Screening crystals that contain antimony for a chosen transverse speed of sound

I searched 10 crystals that contain antimony for one with a transverse speed of sound of 1.798 km/s, allowing 0.080 km/s either way. The transverse speed of sound of each candidate came from a separate MACE-MPA-0 calculation in MACE. Earlier calculations give the mean nearest-neighbour distance for every candidate, listed here:

| candidate | mean nearest-neighbour distance (Å) |
|---|---|
| SiGe5Sb8 (Pm) | 2.7294 |
| Li2TaSbO6 (R-3) | 1.9998 |
| Al2Ga2Sb3As (Pm) | 2.5910 |
| InSb (wurtzite) | 2.8569 |
| Lu2BiSb (R-3m) | 3.0588 |
| Ga3In2Sb5 (R3m) | 2.7313 |
| SrCaSb (I4/mmm) | 3.3820 |
| Cs2NbSbO6 (P4/mmm) | 2.2538 |
| AlGaInSb3 (P-4m2) | 2.7206 |
| AlIn2SbAs2 (P3m1) | 2.6098 |

Earlier results for crystals that contain antimony show that those with a larger mean nearest-neighbour distance mostly have a lower transverse speed of sound. That gives a sensible way to choose which candidate to try.

For the first run I took Cs2NbSbO6, and the result is 3.706 km/s. This is more than the target, which points toward a larger mean nearest-neighbour distance. Lu2BiSb, with 3.0588 Å, gives 1.831 km/s. This crystal is the answer, since its result is within the tolerance of the target.